Screening crystals that contain lead for a target formation energy

In this example we search 13 crystals that contain lead for one with a formation energy of −2.557 eV/atom, within 0.100 eV/atom. Each candidate's formation energy is calculated in turn with revPBE in SIESTA 5.4.2. Earlier calculations give the volume per atom for every candidate, as shown here.

```
candidate            volume per atom (Å³)
Ti2SnPb3O9 (P4/mmm)                 13.34
BaTi3Pb2O9 (P3m1)                   13.47
ZrTiPb2O6 (P4/mmm)                  13.84
NiPb2 (Pnnm)                        24.91
Zn5Pb (R32)                         19.59
CdPbSe2 (R-3m)                      27.71
HfTaPb2O6 (P4/mmm)                  14.25
Mg2CdPb (F-43m)                     25.92
Ti2SiPb3O9 (P4/mmm)                 12.10
GeSnPb2 (P3m1)                      38.38
LaInPb (I4_1md)                     33.82
Ba2TiPbO6 (Fm-3m)                   15.08
CaTi2PbO6 (Cmcm)                    12.22
```

Earlier results for crystals that contain lead show that those with a larger volume per atom mostly have a higher formation energy. We use this to guide our choice. The first candidate is CaTi2PbO6. Its formation energy comes out as −2.727 eV/atom. Too low. Following the rule of thumb, we move to a larger volume per atom and try BaTi3Pb2O9 (13.47 Å³), which gives −2.501 eV/atom. This lies within the tolerance, so we have found our crystal after two runs.